## Finding the biaxial strain in the (001) plane that gives Cs2SnCl6 (Fm-3m) a chosen minimum direct gap

For Cs2SnCl6 (Fm-3m), the question is which biaxial strain in the (001) plane brings the minimum direct gap to 3.00 eV within 0.01 eV. Calculations with rSCAN in VASP were used to find out. All structures had first been relaxed with PBEsol, and these relaxed structures were then used for the calculations. It should be said that runs could only be carried out at -3, -2, -1 and 0 %, and no intermediate settings were considered.

The search began with a run at 0 %, giving 3.12 eV.

The first run used the setting at one end of the available range, and the value it gave was too high. This meant that only the settings on one side of it were left to try, so the next run used -2 %, which gave 3.00 eV.

Since this is within the tolerance, the search stopped at this point, having taken two runs.